**Choosing the biaxial strain in the (001) plane at which NaLi4Ag3S4 (P-43m) attains a required band gap**

At which biaxial strain in the (001) plane does the band gap of NaLi4Ag3S4 (P-43m) reach 0.955 eV, to within 0.005 eV? Calculations with PBE in GPAW are used to find out. Only the settings -1, 0, +1 and +2 % are available for calculation.

The first run, at 0 %, gives 1.050 eV. That is too high, and one run does not show which way to go, so a second run is made at -1 %. It gives 1.051 eV. Going in that direction made matters worse. A run at +2 %, on the other side, gives 0.955 eV. This is within the tolerance of the target, and the search is complete.

Below, the runs just described are listed in the order in which they took place.

| strain (%) | band gap (eV) |
|---|---|
| 0 | 1.050 |
| -1 | 1.051 |
| 2 | 0.955 |